# Pressure required for a specified mean nearest-neighbour distance in ReWO6 (P4/mmm)

At which pressure does the mean nearest-neighbour distance of ReWO6 (P4/mmm) come to 1.8923 Å, within 0.0010 Å? Calculations with PBE in VASP 6.6.1 answer this. Calculations can be carried out for 0, 2.5, 5, 7.5 and 10 GPa only, and at no other setting.

At 10 GPa, the first result is 1.8754 Å. Status: too low. Because pressure usually brings the atoms closer together, the search moves to 7.5 GPa, which yields 1.8810 Å. Drawing a straight line through the last two points puts the target near 2.5 GPa. The run at 2.5 GPa, the closest available setting, gives 1.8929 Å. This satisfies the tolerance, so no further runs are needed. Total: three runs.